# Screening of films that contain phosphorus for a given ionisation energy

Among 8 films that contain phosphorus, one with an ionisation energy of 6.48 eV (tolerance 0.03 eV) is sought. Candidates are calculated one by one using HSE06@PBE in GPAW 26.7.0. Structures used here come from an earlier relaxation with r2SCAN. The candidates and their band gaps, as obtained in earlier calculations, are listed here.

| candidate | crystal structure | film | band gap (eV) |
|---|---|---|---|
| Ga3InAs2P2(010) | Cm | 8.0 Å | 1.793 |
| ZnSiP2(110) | I-42d | 9.5 Å | 1.704 |
| HgP4(010) | P2_1/c | 13.0 Å | 1.028 |
| AlInAsP(100) | Pmn2_1 | 8.2 Å | 2.059 |
| Al5AsP4(100) | Imm2 | 7.8 Å | 2.142 |
| GaP(11-20) | wurtzite | 3.8 Å | 2.725 |
| Al2InP3(100) | Imm2 | 5.9 Å | 1.273 |
| Al4GaP5(100) | Imm2 | 3.9 Å | 3.044 |

The choice of candidates follows a trend seen earlier for films that contain phosphorus. Where the band gap is larger, the ionisation energy is mostly higher as well.

Starting with Al2InP3(100), the calculated ionisation energy is 5.94 eV. Below target. The next candidate, Al5AsP4(100), has a larger band gap of 2.142 eV and returns 6.13 eV. Since the result is below target, GaP(11-20) is chosen for its larger band gap of 2.725 eV. It gives 6.25 eV. The value falls short of the target. Next is Al4GaP5(100), which has a larger band gap (3.044 eV). Result: 6.49 eV. This is the crystal that was looked for, and the search ends.